The task here is to pick out, from 13 crystals that contain indium, one with a shear modulus of 33.7 GPa to within 2.0 GPa. The shear modulus is calculated one crystal after another, using MACE-MPA-0 in MACE. Earlier calculations give the formation energy of every candidate, listed below.

| candidate | formation energy (eV/atom) |
|---|---|
| Al2In4PN5 (P3m1) | -0.286 |
| La2Sc8AlInN12 (C2/m) | -1.481 |
| InNiSn (I4/mmm) | -0.096 |
| GaInCuO4 (Imma) | -1.427 |
| Mg2In2O5 (P6_3/mmc) | -2.122 |
| YAl2Ga4InN8 (Cm) | -0.749 |
| In3AsPN (Cm) | -0.009 |
| In3CoCu (P3m1) | 0.014 |
| Ga2In3P5 (Imm2) | -0.295 |
| Al2Ga2InSb5 (Imm2) | -0.152 |
| AlInSbN (R3m) | -0.067 |
| GaIn5SbAs4P (Pm) | -0.208 |
| AlGa2InBi3As (Cm) | -0.027 |

For crystals that contain indium, previous results show the shear modulus is mostly lower where the formation energy is higher. We use this to pick the next candidate.

1. I started with AlInSbN, which gives a shear modulus of 20.3 GPa.
2. That's too low, so next is a crystal with a lower formation energy: Ga2In3P5, at -0.295 eV/atom. It gives 34.0 GPa.

So this crystal is the one, and no further candidates need checking.